# Finding a crystal with a wanted effective electron mass among crystals that contain scandium

We calculate the effective electron mass of 12 crystals that contain scandium with revTPSS in VASP 6.6.1, one candidate at a time, until one comes within 0.06 mₑ of 0.38 mₑ. The structures used here were relaxed beforehand with PBEsol. Each candidate's band gap is known from previous calculations and is listed below.

| candidate | band gap (eV) |
|---|---|
| ScAlN2 (P-4m2) | 2.1 |
| ScTaO4 (Cmc2_1) | 3.5 |
| ScH2F (P4/mmm) | 2.8 |
| YScAl3N5 (Cm) | 1.4 |
| YSc3AlN5 (Cm) | 0.3 |
| Y2ScAlGa4N8 (P3m1) | 1.8 |
| Sc3InN4 (C2/m) | 0.7 |
| ScAlBi2O6 (P4/mmm) | 0.9 |
| ScAlO3 (R32) | 4.6 |
| YSc2In3N6 (C2/m) | 1.9 |
| Sc2AsN (Cm) | 1.0 |
| ScAl2GaN4 (Pm) | 3.0 |

For crystals that contain scandium, earlier calculations suggest that band gap and effective electron mass tend to rise together. The choice of the next candidate follows this trend. The first candidate is Sc2AsN, and its effective electron mass comes out at 1.35 mₑ. We need to come down, so we try YSc3AlN5, whose band gap of 0.3 eV is smaller. The calculation gives 0.25 mₑ. Drawing a straight line through the two latest results, we expect the target near a band gap of 0.4 eV. The closest remaining candidate is Sc3InN4 (0.7 eV), which gives 0.36 mₑ. This crystal meets the target within the tolerance. The search took three runs in total.